The task is to find, among 9 crystals that contain palladium, one with a maximum zone-centre phonon frequency without LO shift of 599.73 cm⁻¹ within 10.00 cm⁻¹. Each candidate is calculated in turn with PBE in CP2K 2026.2. Given data: the mean nearest-neighbour distance of every candidate, taken from earlier calculations.

```
candidate          mean nearest-neighbour distance (Å)
PdPtSi (P-62m)                                   2.462
PdP2 (C2/c)                                      2.274
ZnAl6Pd (Pmmm)                                   2.745
Sr2PdO3 (Immm)                                   2.201
Pd2SiGe (P2_1/m)                                 2.483
TiPdSi2 (Pmn2_1)                                 2.554
LaPd2Sn (P4/mmm)                                 3.075
Pd2SiGe (P4/mmm)                                 2.712
LaPd2Ge2 (I4/mmm)                                2.721
```

For crystals that contain palladium, earlier results suggest that a larger mean nearest-neighbour distance mostly comes with a lower maximum zone-centre phonon frequency without LO shift. The candidates are picked with this in mind.

The first candidate is TiPdSi2, with a maximum zone-centre phonon frequency without LO shift of 376.08 cm⁻¹.

Too low. Next is Sr2PdO3, chosen for its smaller mean nearest-neighbour distance of 2.201 Å, and it gives 601.53 cm⁻¹.

Match found. The search is complete after two runs.